# Finding the right biaxial strain in the (100) plane for a chosen density in Al2Ga4As5P (Cm)

We want the biaxial strain in the (100) plane at which Al2Ga4As5P (Cm) has a density of 4.264 g/cm³, to within 0.010 g/cm³, and we find it with GFN1-xTB calculations in tblite. Results can be obtained for -1.5, 0, +1.5 and +3 % and nothing in between.

A first calculation at 0 % yields 4.446 g/cm³. Physics gives a clear hint here, since stretching a crystal usually lowers its density. As the value so far is too high, the next step is +3 %, which yields 4.262 g/cm³. With this result inside the tolerance, the search is complete after two runs. Between the runs, an interpolation puts the exact value of 4.264 g/cm³ at about +2.97 %.